### Target volume per atom of KBiO2 (R-3m): scan over pressure

The volume per atom of KBiO2 (R-3m) was to be brought to 15.0 Å³, within 0.1 Å³, by choice of the pressure. The runs used PET-MAD-S 1.6 in UPET 0.3.1. Runs were possible only at the following settings: 0, 5, 10 and 15 GPa.

The search began at 0 GPa, which gave 17.4 Å³. The value so far was too high. Since pressure lowers the volume per atom, the next run used 5 GPa, which gave 16.4 Å³. A linear estimate from the last two runs put the target at about 12.0 GPa. The run was made at 10 GPa, the nearest available, and gave 15.6 Å³. A straight line through the last two runs reached the target at about 13.8 GPa. The nearest setting available, 15 GPa, gave 15.0 Å³. The search closed at 15 GPa, where the value of 15.0 Å³ met the target of 15.0 Å³.